Calculations with PBEsol in the unnamed code were made, one candidate at a time, to find which of 8 crystals that contain nitrogen reached a longitudinal speed of sound of 8.868 km/s, within 0.080 km/s.

Before the search, the volume per atom of every candidate was available from earlier work, and these values were tabulated as follows.

| candidate | structure | volume per atom (Å³) |
|---|---|---|
| Zr2NbCN2 | P-3m1 | 11.630 |
| HoY3N4 | Pm-3m | 14.199 |
| V3CN2 | Immm | 8.556 |
| ZrVN2 | P-3m1 | 10.284 |
| Nb2VCN2 | I4mm | 10.099 |
| TaNbCN | P-6m2 | 10.958 |
| TiNbN2 | Pmm2 | 10.091 |
| TaN | wurtzite | 12.773 |

In selecting candidates, I relied on the trend found earlier for crystals that contain nitrogen: those with a larger volume per atom mostly showed a lower longitudinal speed of sound.

1. The calculation for TaNbCN, the first candidate, gave 7.110 km/s.
2. To bring the value up, the search moved to a smaller volume per atom: TiNbN2, with 10.091 Å³, gave 8.906 km/s.

This was the crystal that had been sought, and the search ended there.